### Target bulk modulus in crystals of space group P6_3/mmc

Which of 13 crystals of space group P6_3/mmc has a bulk modulus of 95.27 GPa, within 7.00 GPa? The bulk modulus is calculated with PET-OMat-S in UPET, one candidate at a time. For each candidate, the mean nearest-neighbour distance is known from earlier calculations. The table shows these values.

| candidate | mean nearest-neighbour distance (Å) |
|---|---|
| Hf4GaN3 | 2.3310 |
| HfNb4C3 | 2.3304 |
| CrCoSi | 2.3605 |
| YIn3C3 | 2.3353 |
| TiIn3C3 | 2.2731 |
| MgVP2 | 2.4791 |
| YGaAu | 2.8004 |
| Hf4VN3 | 2.3350 |
| LaZn3SiPb | 2.9122 |
| Ti2TaCrC2 | 2.2419 |
| ZrWN2 | 2.2366 |
| GdAgPb | 3.0230 |
| CaLi2 | 3.2517 |

Earlier work on crystals of space group P6_3/mmc links mean nearest-neighbour distance to bulk modulus. A larger mean nearest-neighbour distance mostly comes with a lower bulk modulus. The choice of candidates follows this. For the first candidate, YGaAu, the bulk modulus is 83.60 GPa. Since the result is too low, the next choice is MgVP2, with a smaller mean nearest-neighbour distance of 2.4791 Å. The calculation gives 97.04 GPa. MgVP2 gives 97.04 GPa and meets the target. The search needed two runs.